Task: search 8 crystals of space group Amm2 for a longitudinal speed of sound of 5.580 km/s within 0.100 km/s, running PET-OMAD-S in UPET for one candidate at a time.

Start from mean nearest-neighbour distance, known for each candidate from earlier calculations.

```
candidate,mean nearest-neighbour distance (Å)
ZrTiCu2,2.5824
WGeO5,1.8620
Cd4TeSeS2,2.5804
TaNbV4N6,2.0678
ZrTi2WN2,2.0622
ZrSi3C4,1.9242
Ca2AlSb,2.9855
Ta5NbC3N3,2.1018
```

Earlier results for crystals of space group Amm2 show that a larger mean nearest-neighbour distance mostly goes with a lower longitudinal speed of sound. This guides the choice.

Calculating ZrSi3C4 first yields a longitudinal speed of sound of 8.608 km/s. Too high, so the next pick has a larger mean nearest-neighbour distance: Cd4TeSeS2, 2.5804 Å, giving 3.663 km/s. This is too low, so a crystal with a smaller mean nearest-neighbour distance comes next: Ta5NbC3N3, with a mean nearest-neighbour distance of 2.1018 Å. It gives 6.175 km/s. The results so far and the rule guiding the search place the mean nearest-neighbour distance of the wanted crystal between 2.1018 Å and 2.5804 Å. No untried candidate lies in this range, so the search ends without a match. The closest result was that of Ta5NbC3N3, at 6.175 km/s.